**Matching a target maximum zone-centre phonon frequency without LO shift within crystals of space group Pmn2_1**

To find a maximum zone-centre phonon frequency without LO shift of 658.46 cm⁻¹ within 5.00 cm⁻¹ among 9 crystals of space group Pmn2_1, candidates are calculated one at a time with LDA in VASP.

The table gives the known mean atomic mass of each candidate.

| candidate | mean atomic mass (u) |
|---|---|
| Al2AsP | 40.0 |
| InPt2As | 145.0 |
| IrSbS | 115.3 |
| Al2SbAs | 62.7 |
| Ga2AsP | 61.3 |
| PdPtSi2 | 89.4 |
| ScVSi2 | 38.0 |
| In2AsP | 83.9 |
| Al2AsN | 35.7 |

The choice uses the trend found earlier for crystals of space group Pmn2_1: a higher mean atomic mass mostly comes with a lower maximum zone-centre phonon frequency without LO shift.

For the first candidate, IrSbS, the maximum zone-centre phonon frequency without LO shift is 367.38 cm⁻¹. Since the result is too low, we turn to a lower mean atomic mass and take Al2AsN (35.7 u). It gives 659.97 cm⁻¹. It is thus the crystal sought, identified after two runs.